The task is to determine the pressure at which the density of ZrMoN2 (P-6m2) reaches 8.62 g/cm³, within 0.01 g/cm³. This is addressed by calculations with PBEsol in Quantum ESPRESSO. Only the following settings can be evaluated: 0, 2.5, 5, 7.5 and 10 GPa.

At 0 GPa, the initial run gives 8.36 g/cm³. With the result too low, the next setting is chosen on the side indicated by physics: pressure raises the density. The run at 2.5 GPa returns 8.43 g/cm³.

The linear estimate based on the last two runs is approximately 9.3 GPa. The closest setting that can be used is 10 GPa, and it yields 8.62 g/cm³. This meets the tolerance, and the search is complete after three runs.